Finding the biaxial strain in its plane that gives Ga2In2Se3S (single layer) the wanted film height

The question addressed here is at which biaxial strain in its plane the film height of Ga2In2Se3S (single layer) reaches 5.195 Å, within 0.005 Å, and calculations with UPET at the PET-OMat-S level are used to answer it. It should be kept in mind that the available settings are limited to -1.5, -0.75, 0, +0.75 and +1.5 %.

A calculation at -0.75 % provides the starting value of 5.219 Å. Being too high, the value calls for a second run to find the direction, and at -1.5 % this yields 5.243 Å.

On a linear estimate the target lies at about 0.00 %, and at 0 %, the nearest setting available, one obtains 5.196 Å. Since this meets the target of 5.195 Å within the tolerance, the search ended here, having required three runs in all.